This section describes how I searched 9 crystals of space group Amm2 that contain iron for a maximum atomic spin moment of 7.11 μB (within 0.01 μB), computing the maximum atomic spin moment for each candidate in turn with PBE+U in VASP. From earlier calculations, I have the following values of volume per atom for the candidates.

| candidate | volume per atom (Å³) |
|---|---|
| Na4FeCu3F12 | 13.46 |
| Cr2FeO5 | 11.46 |
| V3FeO6F2 | 11.07 |
| V5FeO9F3 | 11.10 |
| V7FeO12F4 | 11.08 |
| Sr6V3FeO14 | 13.06 |
| K4FeCu3F12 | 14.31 |
| GdAlFe | 18.63 |
| V9FeO15F5 | 11.04 |

I picked the next candidate using a trend seen in earlier results for crystals of space group Amm2 that contain iron, where those with a larger volume per atom mostly also have a larger maximum atomic spin moment.

The maximum atomic spin moment of Na4FeCu3F12, the first candidate, is 4.39 μB. To raise the result, I turned to GdAlFe, which has a larger volume per atom of 18.63 Å³. Its result is 7.10 μB. This crystal is therefore the one I was looking for.